Here is our question. Which of 10 crystals that contain gallium has an elastic constant C12 of 175.1 GPa, within 2.0 GPa? We calculate the elastic constant C12 for one candidate at a time, using MACE-MPA-0 in MACE. Earlier calculations give the formation energy of each candidate. The table below lists these values.

```
candidate             formation energy (eV/atom)
Ti2AlGaO6 (R3)                             −2.70
Ti6GaPb (Pm-3)                             −0.17
AlGaIn2Se6 (P-6m2)                         −0.49
Ga2CO (P3m1)                               −0.51
Li2LaGa (Heusler)                          −0.27
GaBP2 (P-4m2)                              −0.18
Ga3CuP2Se2 (P-4m2)                         −0.46
Sc2AlGa3P6 (P31m)                          −0.59
Ga2Pt (antifluorite)                       −0.60
YGaBi2 (P3m1)                              −0.08
```

The formation energy is a good guide here. For crystals that contain gallium, earlier results show that a higher formation energy mostly means a lower elastic constant C12. We choose candidates with this in mind.

Our first choice is Ga2Pt. For it we obtain 82.2 GPa.

The result is below what we want. We turn to Ti2AlGaO6, which has a lower formation energy of −2.70 eV/atom. Its calculation gives 175.1 GPa.

Here we have found the crystal we were looking for. No more candidates need checking.